Among 13 crystals of space group P4/mmm, we look for a density of 1.491 g/cm³, give or take 0.300 g/cm³. The candidates are calculated one after another using LDA in VASP.

The table below gives the known mean atomic mass of each candidate.

```
candidate  mean atomic mass (u)
ZrCu2                        73
NaLiICl                      48
LiSc                         26
NaLu                         99
LiMg                         16
KYSe2                        71
LuBi2ClO4                    87
NaScSe2                      56
Hf2Sb                       160
ZnBi                        137
TiO                          32
BAs                          43
AuSb3                       141
```

We let earlier results for crystals of space group P4/mmm guide the choice. In those, the ones with a higher mean atomic mass mostly have a higher density. Our first calculation is for BAs, and it gives a density of 5.754 g/cm³. With the result above the target, the next choice is LiSc, which has a lower mean atomic mass of 26 u. Its result is 2.138 g/cm³. The last two results, joined by a straight line, call for a mean atomic mass of about 23 u. We take LiMg, the nearest remaining match at 16 u, and get 1.385 g/cm³. With this result within the tolerance, we have found our crystal after three runs in total.